Among 8 crystals of four elements, the search is for one with a density of 7.627 g/cm³ within 0.200 g/cm³, using PBE calculations in CP2K 2026.2, one candidate at a time.

Known in advance, the mean atomic mass of the candidates is shown below.

| candidate | structure | mean atomic mass (u) |
|---|---|---|
| CdGeCS | Pmm2 | 57.3 |
| Li2NbPO6 | R3 | 23.4 |
| Sr2TaBiO6 | I4/m | 66.1 |
| TaWMoN3 | R3 | 83.8 |
| HfNb4C2N3 | R-3m | 61.6 |
| HfTiNO | R3m | 64.1 |
| SrCaFe2O6 | P4/mmm | 33.5 |
| ZrHf2GeO8 | R3m | 54.1 |

The choice draws on earlier results for crystals of four elements: those with a higher mean atomic mass mostly show a higher density. Starting with Li2NbPO6, the calculation gives 3.898 g/cm³. With the result too low, ZrHf2GeO8 is chosen for its higher mean atomic mass of 54.1 u. It yields 8.493 g/cm³. Too high. Next comes SrCaFe2O6, whose mean atomic mass is lower, at 33.5 u, and its result is 4.952 g/cm³. Here the screening comes to an end with no hit. The rule behind the search, together with the results so far, calls for a mean atomic mass between 33.5 u and 54.1 u, and the list of untried candidates holds none in that range. With 8.493 g/cm³, the value for ZrHf2GeO8 was the closest.